## A search of crystals that contain oxygen by band gap

The question is which of 14 crystals that contain oxygen has a band gap of 2.1 eV, within 0.2 eV. I calculated the band gap for one candidate at a time, with PBEsol+D3 in GPAW 26.7.0. The structures were not relaxed with the method used here. That step was done with r2SCAN. For all candidates, the mean atomic mass is known beforehand:

```
candidate   structure  mean atomic mass (u)
CuO         rock salt                  39.8
ZnSiO3            R3c                  28.3
RbAgO          I4/mmm                  69.8
Al2SiO5          Cmcm                  20.3
ZnSnO3            R32                  46.4
SnO2           P6_222                  50.2
Zn5CuO6          P3m1                  40.5
Sr2MgPb2O7    P-42_1m                  60.5
Al2O3            C2/m                  20.4
CsAgO          I4/mmm                  85.6
SiGeSn2O8        Imm2                  38.8
CaZn2O3         I-4m2                  36.5
KAlSiO4          P31c                  22.6
Li2SiO3        Cmc2_1                  15.0
```

Earlier results tell us something about crystals that contain oxygen. When the mean atomic mass is higher, the band gap is mostly smaller. I relied on that. The search began with RbAgO. That gives 1.4 eV. The value is too low. Next came Sr2MgPb2O7, with a lower mean atomic mass of 60.5 u. That gives 1.4 eV. Too low, so I picked SnO2, whose mean atomic mass is lower at 50.2 u. Its result is 2.0 eV. That settles it, after three runs in total.